Volume per atom of CsCdCl3 (cubic perovskite) as a function of biaxial strain in the (001) plane

At what biaxial strain in the (001) plane does the volume per atom of CsCdCl3 (cubic perovskite) come to 29.8 Å³, to within 0.1 Å³? I looked for it with SevenNet-l3i5+D3(BJ), run in SevenNet. At the moment the only settings I can compute are -3, -1.5, 0, +1.5 and +3 %.

I started at 0 %. That gives 29.3 Å³. Right now the value is too low. Since stretching a crystal usually gives it more volume, I moved to +1.5 %. The value there is 29.8 Å³. That is close enough to the target of 29.8 Å³, and I stopped there.